The question here is at which pressure the band gap of BaZrSeO2 (P4/mmm) reaches 1.595 eV, within 0.010 eV. We answer it with LDA calculations in Quantum ESPRESSO 7.5. The crystal structures had been relaxed with PBEsol before these calculations. Runs can only be done at the following settings: 0, 2.5, 5 and 10 GPa.

The first result, at 10 GPa, is 1.397 eV. With the first run at one end of the range and its value too low, the remaining choices all lie on one side. Running 5 GPa gives 1.490 eV.

From a straight line through the last two points, the target should be at roughly -0.6 GPa. At 0 GPa, the nearest setting, we get 1.592 eV. That meets the target: at 0 GPa we get 1.592 eV, close enough to 1.595 eV. It took three runs in total.